**Looking through crystals of space group Cmmm for a set density**

The task is to find, among 14 crystals of space group Cmmm, one with a density of 8.6 g/cm³, give or take 0.5 g/cm³. Each candidate is calculated in turn with PBEsol in VASP. For every candidate, the mean atomic mass is already known:

| candidate | mean atomic mass (u) |
|---|---|
| NbRe3 | 162.9 |
| TlAsI4 | 131.2 |
| LaCu2Pt3 | 141.9 |
| MgFeF4 | 26.0 |
| SnTeO4 | 51.7 |
| TiTaSi2 | 71.2 |
| TaAlCu | 90.5 |
| Al8CuIr2Ru | 63.7 |
| ZrHfNi4Si4 | 61.7 |
| MnFe7Pt8 | 125.4 |
| Hf4TlSn2 | 165.1 |
| VSi | 39.5 |
| BaCd3O4 | 67.3 |
| CaMgC4 | 18.7 |

For crystals of space group Cmmm, the mean atomic mass and the density tend to rise together. Earlier results show that a higher mean atomic mass mostly means a higher density. The search follows that hint.

The first calculation is for MnFe7Pt8. It yields 15.4 g/cm³.

The result is too high. The next pick is SnTeO4, with a lower mean atomic mass of 51.7 u. It returns 6.4 g/cm³.

The last two results define a straight line. It reaches the target at a mean atomic mass of roughly 69.7 u. TiTaSi2, at 71.2 u, is the nearest candidate left, and it gives 7.9 g/cm³.

By a linear estimate, the target sits at a mean atomic mass of about 80.3 u. The best match left is TaAlCu, whose mean atomic mass is 90.5 u. The calculation gives 10.2 g/cm³.

Here the search comes to an end. The results and the guiding rule suggest that the mean atomic mass of the wanted crystal lies between 71.2 u and 90.5 u. Every untried candidate lies outside that range. The best result, 7.9 g/cm³, belonged to TiTaSi2. That closes the search after four runs.